Among 12 crystals of two elements, we want one whose volume per atom comes to 26.9 Å³, within 0.9 Å³. Calculations run one candidate at a time with revPBE+D3 in SIESTA. The following table gives the known mean atomic mass of each candidate.

```
candidate,structure,mean atomic mass (u)
SnO2,rutile,50.24
Cu2O,Pn-3m,47.70
GaSe,P-6m2,74.35
LaCl3,P6_3/m,61.31
MgI2,R-3m,92.70
Sb2S3,R-3m,67.94
Na2O,Pnma,20.66
MgCl2,R-3m,31.74
InTe,P-6m2,121.21
BaS,rock salt,84.70
Al2O3,C2/m,20.39
InSe,P-6m2,96.90
```

Past results for crystals of two elements point the way: a higher mean atomic mass has mostly come with a larger volume per atom, and the choice follows from that.

First up is SnO2, with a volume per atom of 12.8 Å³.

Too low a value calls for a higher mean atomic mass. The candidate InSe, with 96.90 u, is calculated next and gives 30.1 Å³.

A straight line through the last two results puts the target at a mean atomic mass of about 88.27 u. Of the candidates left, BaS comes nearest (84.70 u), and it gives 33.1 Å³.

The result for BaS moved away from the target, against the rule of thumb, so the mean atomic mass is clearly not all that counts. We carry on with the search. Being too high, this points towards a lower mean atomic mass. The candidate LaCl3, with a mean atomic mass of 61.31 u, gives 26.5 Å³.

So this is the one, and no further candidates need checking.